The aim is to find, among 11 crystals that contain selenium, one whose minimum optical phonon frequency is 41.30 cm⁻¹ to within 1.00 cm⁻¹. Each candidate is calculated in turn with r2SCAN, using GPAW. For every candidate, the mean atomic mass is known in advance. Here they are:

| candidate | structure | mean atomic mass (u) |
|---|---|---|
| CdSe | wurtzite | 95.69 |
| LiBiSe2 | P4mm | 93.47 |
| ZnCu2GeSe4 | I-42m | 72.62 |
| MgZnSe2 | R-3m | 61.91 |
| ZnCdTeSe | Pmm2 | 96.09 |
| Zn3HgSe4 | P-4m2 | 89.08 |
| CdHgTeSe | P3m1 | 129.89 |
| Mg3HgSe2S2 | P3m1 | 61.95 |
| ZnCd2Te2Se | P3m1 | 104.06 |
| Hg3Se2S | I-4m2 | 131.96 |
| Cd3TeSeS | P3m1 | 95.98 |

Earlier results for crystals that contain selenium show that those with a higher mean atomic mass mostly have a lower minimum optical phonon frequency, which helps choose where to look next.

To start, we calculate Cd3TeSeS and get 25.27 cm⁻¹. Too low a value calls for a lower mean atomic mass. The candidate ZnCu2GeSe4, with 72.62 u, is calculated next and gives 62.57 cm⁻¹. From a straight line through the last two results, the target lies at a mean atomic mass of about 85.94 u. The best match left is Zn3HgSe4, with 89.08 u, and it gives 26.71 cm⁻¹. We are closing this search with no hit. Judging by the results so far and the rule we searched by, the mean atomic mass of the wanted crystal should lie between 72.62 u and 89.08 u. None of the untried candidates has a mean atomic mass in that interval. The closest was Zn3HgSe4, with 26.71 cm⁻¹.